We searched 8 films with (10-10) faces for a crystal whose net spin moment per atom equals 0.255 μB to within 0.030 μB, calculating one candidate at a time with LDA in VASP. Values of the density of states near the Fermi level from earlier calculations are given for all candidates in the table that follows.

```
candidate      crystal structure    film  DOS within 0.2 eV of the Fermi level (states/eV per atom)
TiFe2(10-10)            P6_3/mmc  11.9 Å                                                       1.35
SmTe(10-10)            NiAs type   7.6 Å                                                       5.17
NiPd(10-10)                 R-3m   5.3 Å                                                       1.76
NbMnGe(10-10)              P-62m   5.5 Å                                                       0.94
CoPd(10-10)                P-3m1   4.5 Å                                                       1.28
MnNiS2(10-10)               R-3m   4.8 Å                                                       0.75
LiFeS2(10-10)              P-3m1   5.8 Å                                                       0.42
NiPt(10-10)                 R-3m   5.4 Å                                                       1.85
```

Among films with (10-10) faces, earlier results showed that the net spin moment per atom was mostly larger where the density of states near the Fermi level was higher, and candidates were chosen accordingly.

Starting with SmTe(10-10), we obtained 3.000 μB. Since the value exceeded the target, the next candidate had a lower density of states near the Fermi level. This was NbMnGe(10-10) (0.94 states/eV per atom), which gave 0.386 μB. A straight line through the last two results placed the target at a density of states near the Fermi level of about 0.73 states/eV per atom. Of the remaining candidates, MnNiS2(10-10) came closest (0.75 states/eV per atom) and gave 0.335 μB. The result was too high, so a crystal with a lower density of states near the Fermi level was chosen next: LiFeS2(10-10), with a density of states near the Fermi level of 0.42 states/eV per atom. It gave 0.000 μB. No further candidate was calculated. Taken together, the results and the search rule indicated density of states near the Fermi level between 0.42 states/eV per atom and 0.75 states/eV per atom for the wanted crystal, yet no untried candidate had a value there. Of all the results, that of MnNiS2(10-10) came closest, with 0.335 μB.